# Adjusting the strain along [001] under uniaxial stress to obtain a chosen density for PbTiO3 (P4mm)

The question addressed by these PBE calculations in Quantum ESPRESSO is at which strain along [001] under uniaxial stress the density of PbTiO3 (P4mm) equals 6.982 g/cm³, within a tolerance of 0.008 g/cm³. Only the settings 0, +1.2, +2.4 and +3.6 % were available for the runs.

At +2.4 %, the first calculation gives a value of 7.038 g/cm³.

At this point the result is too high. It is known that stretching a crystal usually lowers its density. This points the search toward +3.6 %, where the value is 6.984 g/cm³. This is within the tolerance of the target, so the search ends here.